Candidates from a set of 17 crystals of space group P4_2/mnm are calculated in turn, with PBE in VASP 6.6.1, until one has a density within 0.3 g/cm³ of 4.3 g/cm³.

The candidates and their known mean atomic masses are listed here.

```
candidate	mean atomic mass (u)
Ta2ZnO6	58
Cr2TeO6	36
MgSb2O6	40
Y3Al2	64
PbO2	80
In3Co	101
MgO	20
GeO2	35
Ga3Fe	66
WO2	72
Nb2NiSe6	80
Ta	181
ZrO2	41
MgF2	21
Ta2VO6	57
ZnO	41
FeF2	31
```

Among crystals of space group P4_2/mnm, a higher mean atomic mass has mostly gone with a higher density in earlier results. The choice of candidates follows this. The first candidate is Ta2ZnO6. Its density comes out as 8.1 g/cm³. Since the value is too high, the search moves to a lower mean atomic mass. MgO, with 20 u, gives 2.6 g/cm³. A straight line through the two most recent points reaches the target at a mean atomic mass of roughly 32 u. The nearest candidate left is FeF2, at 31 u, and its result is 4.2 g/cm³. The result matches the target of 4.3 g/cm³ within the tolerance. This crystal is the one looked for.